### Searching crystals of space group R3m for a given mean nearest-neighbour distance

The question is which of 9 crystals of space group R3m reaches a mean nearest-neighbour distance of 2.422 Å, give or take 0.020 Å. Each candidate gets its own PBE+D3 calculation in CP2K 2026.2. What we do know up front is the mean atomic mass of every candidate:

| candidate | mean atomic mass (u) |
|---|---|
| In2SbAs | 107 |
| BiSbS3 | 85 |
| In2SbP | 96 |
| GaBSbAs | 69 |
| Zn2TeS | 73 |
| GaBP2 | 36 |
| Al3GaSb2As2 | 68 |
| Al2Ga3Sb3P2 | 69 |
| In2SbN | 91 |

Looking at earlier results for crystals of space group R3m, we see that a higher mean atomic mass usually comes with a larger mean nearest-neighbour distance. That tells us where to look.

1. We start with In2SbAs, and its mean nearest-neighbour distance comes out at 2.718 Å.
2. Too high. Next is Zn2TeS, whose mean atomic mass is lower at 73 u, and it gives 2.421 Å.

So this is the crystal we were looking for.